This section determines which pressure brings the minimum direct gap of CsHgF3 (cubic perovskite) to 2.552 eV within 0.040 eV, using PBEsol in FLEUR MaX-R8.1. The geometries had been optimized with r2SCAN prior to the calculations reported here. Calculations are available only at 0, 2.5, 5 and 10 GPa.

Beginning at 10 GPa, the calculation returns 3.307 eV. A value that is too high at the extreme setting of the range leaves only one direction open. The search continued with 5 GPa and obtained 2.978 eV. A straight line through the last two runs reaches the target at about -1.5 GPa. The nearest available setting is 0 GPa, which gives 2.567 eV. This lies within the tolerance, and the search ends after three runs.